Finding the share of Si replaced by Pb that gives Si3N4 (P6_3/m) a chosen maximum gap near the Fermi level

For Si3N4 (P6_3/m), I searched for the share of Si replaced by Pb that gives a maximum gap near the Fermi level of 2.240 eV within 0.100 eV, using calculations with r2SCAN+D3(BJ) in VASP. Before these calculations, I had relaxed the crystal structures with HSE06. Only 0, 4.17, 8.33 and 16.67 % could be used as settings in my runs.

My first run, at 8.33 %, gave 3.121 eV.

Since the result was too high and a single run did not show the direction, I ran a second calculation at 4.17 %, which gave 3.268 eV.

That step took me further from the target. I therefore went to the other side and calculated at 16.67 %, getting 2.179 eV.

That is close enough to the target of 2.240 eV, and the search ended after three runs.

The table below lists all of my runs in the order I made them.

```
share replaced (%)  max. gap near the Fermi level (eV)
8.33                                             3.121
4.17                                             3.268
16.67                                            2.179
```